To find a crystal with a density of 4.12 g/cm³, within 0.20 g/cm³, candidates from a set of 10 crystals of space group P2/m are calculated one by one. The calculations use PBE in VASP 6.6.1.

The table below lists the mean atomic mass of each candidate, which was known before the search began.

```
candidate,mean atomic mass (u)
Ca5CdO6,34.1
AlNiCu2,53.2
YSc2InN4,43.7
Na2LiBi3S6,72.7
YScO3,36.4
FeNi2Cu,59.2
Si3C,24.1
YAlGa2N4,38.9
HfTi2NbN4,52.9
TiTa2RuO8,53.2
```

For crystals of space group P2/m, the mean atomic mass and the density have mostly risen together in earlier results. Those with a higher mean atomic mass tend to have a higher density, and this guides the choice. For the first candidate, Si3C, the calculation gives 2.64 g/cm³. That is below the target. The next candidate therefore has a higher mean atomic mass: Ca5CdO6, at 34.1 u, which gives 4.02 g/cm³. The search stops here, since this crystal is the one that was looked for.